**The biaxial strain in the (001) plane that gives AgF (CsCl type) a chosen minimum optical phonon frequency**

The task is to find a biaxial strain in the (001) plane for AgF (CsCl type). At that biaxial strain in the (001) plane, the minimum optical phonon frequency should be 186 cm⁻¹, within 1 cm⁻¹. Calculations with LDA in SIESTA 5.4.2 answer this. The settings at which a calculation may be performed are restricted to -2, -1, +1 and +2 %.

Start at −1 %. The result is 184 cm⁻¹. The result falls short of the target. A second run is needed to find the direction. At −2 % the value is 187 cm⁻¹. The value is close enough to the target. No further runs are needed.